The task is to find a biaxial strain in the (0001) plane for GeC (wurtzite). At that biaxial strain in the (0001) plane, the mean nearest-neighbour distance should be 1.9513 Å, within 0.0020 Å. Calculations with PBEsol in VASP answer this. The settings at which a calculation may be performed are restricted to -2.25, -1.5, -0.75 and 0 %.

The first result is 1.9724 Å. It comes from the run at 0 %. So far the result was too high. It is known that stretching a crystal usually moves its atoms apart. That pointed to −0.75 % as the next setting. The run gave 1.9616 Å. A linear estimate puts the target near −1.47 %. The nearest setting available is −1.5 %. There the result is 1.9510 Å. The target is met within the tolerance. That ends the search after three runs.